To find a crystal with a maximum zone-centre phonon frequency without LO shift of 340.87 cm⁻¹ within 20.00 cm⁻¹ among 17 crystals of three elements, candidates are calculated one after another with PBE in CP2K 2026.2.

Values of the volume per atom, known from earlier calculations, are given for each candidate in the table below.

```
candidate	volume per atom (Å³)
Al2CuRh (Heusler)	13.588
TiSeO (half-Heusler)	15.757
Sr2SnO4 (I4/mmm)	15.682
Al2CO (R3m)	11.577
Ga2CO (R3m)	12.922
LiAlTe2 (R-3m)	24.968
AlMoN2 (P4/mmm)	9.713
GaAl3As4 (Amm2)	23.764
TiVSi2 (Pmmm)	13.762
TaVC2 (P4/mmm)	10.211
ZrMoN2 (P-6m2)	11.216
LiGaS2 (R-3m)	16.900
LaScO3 (P-6m2)	18.975
Hg5Se3S2 (I-4m2)	29.319
SnPb2Se3 (P-3m1)	29.476
TiPtGe (half-Heusler)	17.982
CaHfS3 (P3m1)	22.322
```

Among crystals of three elements, a larger volume per atom mostly goes with a lower maximum zone-centre phonon frequency without LO shift, according to earlier results. The search uses this trend to pick the next candidate.

SnPb2Se3 comes first and gives 148.58 cm⁻¹. The value is too low, which points to a smaller volume per atom. The next candidate, CaHfS3 at 22.322 Å³, gives 348.81 cm⁻¹. The search therefore ends here, with this crystal as the one sought.